Here's a search through 12 crystals that contain yttrium for an effective hole mass of 0.57 mₑ (tolerance 0.05 mₑ). Each effective hole mass is a PBEsol calculation in GPAW 26.7.0, done one candidate at a time. The table below lists the band gap of each candidate, as known from earlier calculations.

```
candidate  structure  band gap (eV)
YS2             C2/m           1.70
Y2ScAl3N6       P3m1           2.36
CsYS2           R-3m           1.97
YVPb2O6         Amm2           2.28
RbYCdAs2      Cmc2_1           0.79
NaYSn2O6      P4/mmm           1.60
YTaO4           P2/c           3.97
YScAlInN4       P2/m           1.43
YScAl2O6      P4/mmm           1.80
CaY2Se4       spinel           2.04
RbY2CuS4        Cmcm           0.90
YSc3InN5          Cm           0.69
```

Earlier results for crystals that contain yttrium show that a larger band gap mostly goes with a larger effective hole mass, so that's a useful guide for picking the next candidate. I started with NaYSn2O6, which gives 1.54 mₑ. Too high. Moving to a smaller band gap, the next candidate is YSc3InN5 (0.69 eV), which gives 0.54 mₑ. It's within the tolerance, so this is the one. Total: two runs.